Target: a longitudinal speed of sound of 7.5 km/s for ScS (rock salt), within 0.1 km/s. The share of S replaced by N is varied, and each run is calculated with PET-OMAD-S in UPET 0.3.1. Results can be obtained for 0, 25, 75 and 100 %, but not for intermediate or other settings.

The run at 0 % comes first and gives 7.0 km/s. With the value of the first run too low at the extreme setting, the search can proceed in one direction only. It continues with 25 %, giving 7.5 km/s. This lies within the tolerance, and the search is complete.